We are looking for a density of states near the Fermi level of 0.9 states/eV per atom, within 0.1 states/eV per atom, among 15 films that contain yttrium. The density of states near the Fermi level is calculated for one crystal at a time, with r2SCAN in the unnamed plane-wave code.

Here is the mean nearest-neighbour distance of each candidate, taken from earlier calculations.

```
candidate	crystal structure	film	mean nearest-neighbour distance (Å)
YTaC2(11-20)	R-3m	6.5 Å	2.14
Y4AlNi3(001)	–	11 Å, Al at the surface	2.63
YCu(110)	CsCl type	14.5 Å	2.86
YScPb(100)	I4/mmm	6.7 Å	3.13
YMgAg(10-10)	P-62m	13.1 Å	2.91
Y2AlRe2Sb(010)	Amm2	6.3 Å	2.66
Y4TaN5(110)	I4	21.1 Å	2.22
YGaPt2(11-20)	P6_3/mmc	10.8 Å	2.65
YB6(111)	Pm-3m	9.3 Å	1.80
Y4HfN5(110)	I4/m	21.3 Å	2.30
Y2AlSi2(100)	Immm	10.2 Å	2.67
LaY(11-20)	R3m	3.7 Å	3.43
YNbBe2Si2(11-20)	P-3m1	5.6 Å	2.40
YCu2(100)	Imma	6.4 Å	2.59
YPb3(111)	Cu3Au type	14.1 Å	3.24
```

To choose the next candidate, we use a trend from earlier results for films that contain yttrium: where the mean nearest-neighbour distance is larger, the density of states near the Fermi level is mostly higher too.

As a first try we take LaY(11-20). The calculated density of states near the Fermi level is 2.3 states/eV per atom.

Since the result exceeds the target, the next candidate has a smaller mean nearest-neighbour distance. This is Y4HfN5(110) (2.30 Å), which gives 0.2 states/eV per atom.

A linear estimate from the last two results suggests a mean nearest-neighbour distance of roughly 2.68 Å. We take Y2AlSi2(100), whose mean nearest-neighbour distance of 2.67 Å is nearest, and get 0.6 states/eV per atom.

From the last two results, a straight line points to a mean nearest-neighbour distance of about 2.95 Å. Among those left, YMgAg(10-10) is closest with 2.91 Å. The calculation gives 0.9 states/eV per atom.

That matches the target of 0.9 states/eV per atom, so the search ends with this crystal.